Goal: find which of 8 crystals that contain silicon has a mean nearest-neighbour distance of 2.03 Å, within 0.04 Å. We calculate the mean nearest-neighbour distance one candidate at a time with rSCAN in VASP.

The candidates with their known mean atomic mass:

| candidate | structure | mean atomic mass (u) |
|---|---|---|
| SiSn | zinc blende | 73.4 |
| HfTi3Si3Ge | Pm | 59.9 |
| SiO2 | P3_221 | 20.0 |
| TiSi2GeO8 | P3m1 | 25.4 |
| Si2GeSnC2 | Cm | 45.3 |
| Ta5Si3 | I4/mcm | 123.6 |
| RuSi2 | fluorite | 52.4 |
| SiO2 | fluorite | 20.0 |

Earlier results for crystals that contain silicon show that those with a higher mean atomic mass mostly have a larger mean nearest-neighbour distance, which helps pick the next candidate.

Run 1 is RuSi2, and the mean nearest-neighbour distance comes out as 2.44 Å. Since the value exceeds the target, the next candidate is SiO2 (P3_221), whose mean atomic mass is lower at 20.0 u. Its result is 1.61 Å. A straight line through the last two results puts the target at a mean atomic mass of about 36.4 u. Of those left, Si2GeSnC2 (45.3 u) is closest, and it gives 2.02 Å. This one fits 2.03 Å within the tolerance, so the search ends here after three runs.